We want the volume per atom of Al2CoNi (P4/mmm) to be 11.787 Å³, within 0.006 Å³, and vary the biaxial strain in the (110) plane to get there. The calculations use PBE in VASP 6.6.1. Only the following settings can be run: -3.6, -2.4, -1.2 and 0 %.

Starting at -1.2 %, the value comes out as 11.828 Å³. So far the result is too high. From physics we know that stretching a crystal usually gives it more volume. Following that, the next run is at -3.6 %, which gives 11.771 Å³. From the last two results, a straight line meets the target at roughly -2.9 %. The run at -2.4 %, the closest available, gives 11.786 Å³. That is close enough to the target 11.787 Å³, and the search ends after three runs.